## Picking a crystal from crystals that contain aluminium by its band gap

Calculations with PBE0@PBE in GPAW, one candidate at a time, are used to find which of 15 crystals that contain aluminium has a band gap of 7.64 eV, allowing 0.20 eV. The structures themselves were not optimized in this step but had already been relaxed with r2SCAN. The table below lists the mean atomic mass of each candidate, which is already known.

```
candidate	structure	mean atomic mass (u)
AlGa2In3As2P4	Cm	65.39
AlIn3B2N6	Cm	39.76
Al2GaAsP2	Cm	43.43
Al3Ga2In3As2P6	P1	56.28
Al3Ga2InAs2P4	Cm	50.75
Al3InO6	Cm	29.18
Al3Ga5As8	Cm	64.31
Li5AlO4	Pmmn	12.57
AlIn3P4	P-43m	61.92
GaAlAs2	R3m	61.64
KAlSnO4	P31c	35.54
AlGa4InAs5P	Cm	68.86
AlIn5As4P2	Pmm2	80.23
AlGa2InAs4	Pm	72.62
Al3SbAs2	C222_1	58.76
```

Earlier results for crystals that contain aluminium offer a useful guide: among them, a higher mean atomic mass mostly goes with a smaller band gap. That pattern shapes the choice of which candidate to try.

First in line is KAlSnO4, with a calculated band gap of 5.25 eV. The value lies below the target. A lower mean atomic mass is needed, and Li5AlO4, with 12.57 u, gives 7.55 eV. This is within the tolerance of the target value, so this crystal is the answer.